Exercise: at which biaxial strain in the (001) plane does the c-axis product of resistivity and mean free path of WSi2 (I4/mmm) reach 30.337 ×10⁻¹⁶ Ω m², within 0.400 ×10⁻¹⁶ Ω m²? We answer this with calculations using PBEsol in GPAW. The runs can be done at -2.25, -1.5, -0.75 and 0 %. No other settings are possible.

At 0 %, the first calculation gives 38.903 ×10⁻¹⁶ Ω m². Since the first run sits at the end of the range and gives a value that is too high, only one direction is open. We try −1.5 %. This gives 33.550 ×10⁻¹⁶ Ω m².

The last two runs define a straight line. On it, the target lies at roughly −2.40 %. The closest setting we can use is −2.25 %, which gives 30.273 ×10⁻¹⁶ Ω m². That is within the tolerance, and no further run is needed.